**Search over pressure for a wanted lattice parameter c of CS2 (rutile)**

This search looked for the pressure that brought the lattice parameter c of CS2 (rutile) to 5.57 Å, with a tolerance of 0.01 Å, using rVV10 in Quantum ESPRESSO. The workflow allowed runs at 0, 0.5, 1, 1.5 and 2 GPa and at no other settings.

Starting at 0 GPa, the calculated value was 5.77 Å. Because pressure usually shortens the lattice parameters, a result that was too high indicated which side to search next. The workflow ran 0.5 GPa and obtained 5.71 Å. Following a straight line through the last two points, the target was expected at about 1.67 GPa. The next run, at 1.5 GPa, gave 5.60 Å. The last two runs, joined by a straight line, pointed to about 1.77 GPa. At 2 GPa, the closest available setting, the result was 5.57 Å. The result lay close enough to the target of 5.57 Å, so the search stopped here.

The table below lists every run described above, in the order in which it was carried out.

| pressure (GPa) | c (Å) |
|---|---|
| 0 | 5.77 |
| 0.5 | 5.71 |
| 1.5 | 5.60 |
| 2 | 5.57 |